**Biaxial strain in the (100) plane as a route to a target band gap in Ba2HfTiO6 (Amm2)**

The question here is the biaxial strain in the (100) plane at which Ba2HfTiO6 (Amm2) attains a band gap of 4.730 eV, within 0.010 eV, and it is answered by calculations with GLLB-SC in GPAW 26.7.0. Structural relaxation preceded these calculations and was done with PBEsol. Runs could be performed at -1.5, -1, -0.5 and 0 % and at no other settings.

To begin with, a run at 0 % gives 4.946 eV. With the first run placed at the extreme end of the range and its result too high, the search could only move in one direction. -1 % was therefore tried next, giving 4.803 eV. By a linear estimate from the last two runs, the target lies at about -1.51 %. At -1.5 %, the nearest setting available, the value is 4.727 eV. The result falls within the tolerance, which concluded the search.